**Maximum zone-centre phonon frequency without LO shift across crystals that contain tantalum: search for a target value**

Candidates come from a set of 11 crystals that contain tantalum, and PET-OMAD-S calculations in UPET 0.3.1 give the maximum zone-centre phonon frequency without LO shift of each in turn until one reaches 217.5 cm⁻¹, within 20.0 cm⁻¹. Earlier calculations provide the following values of the mean nearest-neighbour distance for the candidates.

```
candidate	mean nearest-neighbour distance (Å)
TaGe2Sn (P3m1)	2.54
TaNbSiC (R3m)	2.31
TaNbRu2 (P4/mmm)	2.69
Ta4VWC6 (P3m1)	2.18
TaCu (R-3m)	2.76
Ti7TaSiC3 (Cm)	2.13
TiTaVAl5 (P4/mmm)	2.71
Li2TaNbO6 (P4/m)	2.05
TaMoC2 (Imm2)	2.19
ZrTiTa2N4 (Pmm2)	2.17
TaB (Cmcm)	2.13
```

Among crystals that contain tantalum, a larger mean nearest-neighbour distance mostly goes with a lower maximum zone-centre phonon frequency without LO shift, according to earlier results. The search uses this to choose among the candidates.

The search begins with TaNbSiC. Its maximum zone-centre phonon frequency without LO shift comes out at 663.5 cm⁻¹. Too high, so we turn to TaCu, whose mean nearest-neighbour distance of 2.76 Å is larger. It gives 207.1 cm⁻¹. This crystal is the one the search looks for, so the search ends here.